The goal is a surface energy of 1.82 J/m², within 0.08 J/m², among 13 films that contain titanium. Each candidate is calculated in turn, using PBE in CP2K.

Below, each candidate is listed with its mean nearest-neighbour distance from earlier calculations.

```
candidate,crystal structure,film,mean nearest-neighbour distance (Å)
HfTiO4(100),I-4m2,5.8 Å,1.8978
TiCuO2(11-20),R-3m,5.8 Å,1.9211
TiNbSi2(100),Immm,3.6 Å,2.5407
TiNbS4(100),Cmmm,12.5 Å,2.3763
TiMo(010),Cmmm,11.7 Å,2.6831
Ti2NbN3(010),Immm,8.6 Å,2.0878
Ti2CN(110),P4/mmm,4.2 Å,2.0742
TiRu2W(110),P4/mmm,10.4 Å,2.6098
CaTiTeO2(11-20),P3m1,7.3 Å,2.1108
TiC(001),rock salt,10.7 Å,2.1261
TiGe2(010),Fddd,4.3 Å,2.6392
TiIrSi2(100),Pmn2_1,7.9 Å,2.4513
Ti2NbCN2(001),Immm,18.3 Å,2.1211
```

Among films that contain titanium, a larger mean nearest-neighbour distance has mostly gone with a higher surface energy in earlier results, and the search uses this as a guide.

First up is TiIrSi2(100): 1.32 J/m².

Too low. Moving to a larger mean nearest-neighbour distance, we try TiGe2(010) (2.6392 Å) and get 1.36 J/m².

Since the result falls short, the next pick has a larger mean nearest-neighbour distance: TiMo(010) at 2.6831 Å, yielding 2.17 J/m².

The search ends without a match. Going by the results so far and the rule that guided the search, the wanted crystal should have a mean nearest-neighbour distance between 2.6392 Å and 2.6831 Å, but none of the untried candidates falls in that range. The closest result came from TiMo(010), at 2.17 J/m².